Here's the question. We have 11 crystals of space group I-42d. Which one has a Debye temperature of 191.7 K, within 8.0 K? We calculate the Debye temperature with r2SCAN in VASP, one candidate at a time. We don't have to calculate the mean atomic mass. It's already known for every candidate:

| candidate | mean atomic mass (u) |
|---|---|
| TiCdN2 | 47 |
| CdPbAs2 | 117 |
| CdSiSb2 | 96 |
| CdGeAs2 | 84 |
| CdSnAs2 | 95 |
| AlAgS2 | 50 |
| CdSiP2 | 51 |
| TlAgS2 | 94 |
| CdSnSb2 | 119 |
| CdSnP2 | 73 |
| CdSiAs2 | 73 |

For crystals of space group I-42d, a higher mean atomic mass mostly goes with a lower Debye temperature. That is what earlier results show. So it guides our choice. First candidate: CdGeAs2. Result: 267.9 K. Too high. So next we want a higher mean atomic mass. That's CdPbAs2, at 117 u. It gives 192.4 K. That is close enough to 191.7 K. We are done after two runs.